Tin-doped crystals that contain silicon: screening by change in volume per atom

Target: a change in volume per atom of 1.600 % (within 0.100 %) among 10 tin-doped crystals that contain silicon. Candidates are calculated one at a time with r2SCAN using the unnamed code. The table lists the distance to the site's neighbours of every candidate, taken from earlier calculations.

```
candidate  crystal structure                      defect  mean distance to neighbours (Å)
Si2Ge9C                 P3m1  Sn-doped, cell of 36 atoms                             2.57
MgSiN2                Pna2_1  Sn-doped, cell of 32 atoms                             2.02
ZnSiP2                 I-42d  Sn-doped, cell of 32 atoms                             2.47
WSiGe                   I4mm  Sn-doped, cell of 27 atoms                             2.74
HfNi2Si2              I4/mmm  Sn-doped, cell of 25 atoms                             2.46
TiSiGe                  F222  Sn-doped, cell of 36 atoms                             2.82
Co3Si               P6_3/mmc  Sn-doped, cell of 24 atoms                             2.58
SiO2                  P3_221  Sn-doped, cell of 27 atoms                             1.92
Sr3SiO                  Pnma  Sn-doped, cell of 40 atoms                             3.47
MnAl2Si             P6_3/mmc  Sn-doped, cell of 32 atoms                             2.75
```

Among tin-doped crystals that contain silicon, a larger distance to the site's neighbours has mostly gone with a smaller change in volume per atom in earlier results. The choice of the next candidate relies on this, within tin-doped crystals that contain silicon only.

1. Starting with Sn-doped Sr3SiO, the calculated change in volume per atom is 0.775 %.
2. This is too low, so a crystal with a smaller distance to the site's neighbours is next: Sn-doped MnAl2Si, with 2.75 Å. It gives 1.571 %.

The value lies within the tolerance, so this crystal is the answer to the search.